## Mean nearest-neighbour distance of PtSnSe4 (single layer) as a function of strain along the line at right angles to a shortest lattice vector under uniaxial stress

The aim is to find the strain along the line at right angles to a shortest lattice vector under uniaxial stress at which PtSnSe4 (single layer) has a mean nearest-neighbour distance of 2.566 Å to within 0.001 Å. Each run is a PBE calculation in VASP 6.6.1. Calculations are available only at -1.2, 0, +1.2 and +2.4 %.

The first run, at 0 %, gives 2.571 Å.

The current value is too high. It is known that stretching a crystal usually moves its atoms apart. Accordingly, −1.2 % comes next and yields 2.566 Å.

That matches the target of 2.566 Å within the tolerance, and the search stops here.